## A search over the share of Pt replaced by Ni for a target mean nearest-neighbour distance in AuPdPt2 (Pmm2)

The question here is at which share of Pt replaced by Ni the mean nearest-neighbour distance of AuPdPt2 (Pmm2) reaches 2.744 Å, within 0.007 Å. Calculations with PBE in VASP answer it. One thing to be aware of is that the setting cannot be varied freely. Runs are possible at 0, 25, 50, 75 and 100 % and at no other values.

The first run, at 50 %, gives 2.679 Å. Since the result falls short and one run says nothing about the direction, the next step is simply a test at 0 %. That gives 2.776 Å.

A linear estimate from the last two runs suggests 16 %. I ran the nearest available setting, 25 %, and got 2.739 Å. That is close enough to 2.744 Å, so no further runs were needed.